**Screening crystals of four elements for a given mean nearest-neighbour distance**

The aim of this search is a mean nearest-neighbour distance of 2.587 Å within 0.020 Å among 16 crystals of four elements. The mean nearest-neighbour distance of each candidate was calculated individually with r2SCAN in VASP 6.6.1. I used the already known mean atomic masses of the candidates, collected in the following table.

```json
[
  {"candidate": "Ga2BSb2As", "structure": "Imm2", "mean atomic mass (u)": 78.1},
  {"candidate": "Ge2As2Te4S", "structure": "Cm", "mean atomic mass (u)": 93.1},
  {"candidate": "BaTa2Bi2O9", "structure": "I4/mmm", "mean atomic mass (u)": 75.8},
  {"candidate": "NaMoO3F", "structure": "P2_1/m", "mean atomic mass (u)": 31.0},
  {"candidate": "Cu2SiSeS2", "structure": "Imm2", "mean atomic mass (u)": 49.7},
  {"candidate": "YSc2AlO6", "structure": "R-3", "mean atomic mass (u)": 30.2},
  {"candidate": "Sr2HfTiO6", "structure": "P4/mmm", "mean atomic mass (u)": 49.8},
  {"candidate": "Ga2Cu2Te3S", "structure": "C2", "mean atomic mass (u)": 85.2},
  {"candidate": "NbWCN", "structure": "Pmm2", "mean atomic mass (u)": 75.7},
  {"candidate": "Zn2AsHO5", "structure": "P-1", "mean atomic mass (u)": 31.9},
  {"candidate": "CoNi3Si2Ge2", "structure": "Pmm2", "mean atomic mass (u)": 54.6},
  {"candidate": "Ti2SnPbO6", "structure": "Amm2", "mean atomic mass (u)": 51.8},
  {"candidate": "Sc2Al2In3N7", "structure": "R3m", "mean atomic mass (u)": 41.9},
  {"candidate": "ScAlIn2N4", "structure": "R-3m", "mean atomic mass (u)": 44.7},
  {"candidate": "K2NbVO6", "structure": "Fm-3m", "mean atomic mass (u)": 31.8},
  {"candidate": "Al5B2As5P2", "structure": "R3m", "mean atomic mass (u)": 42.4}
]
```

I picked the next candidate using a trend seen in earlier results for crystals of four elements, where those with a higher mean atomic mass mostly also have a larger mean nearest-neighbour distance.

The mean nearest-neighbour distance of Cu2SiSeS2, the first candidate, is 2.205 Å.

To raise the result, I turned to Ga2Cu2Te3S, which has a higher mean atomic mass of 85.2 u. Its result is 2.414 Å.

Because this is too low, I picked Ge2As2Te4S next, with a higher mean atomic mass (93.1 u). The calculation yields 2.586 Å.

This crystal is therefore the one I was looking for.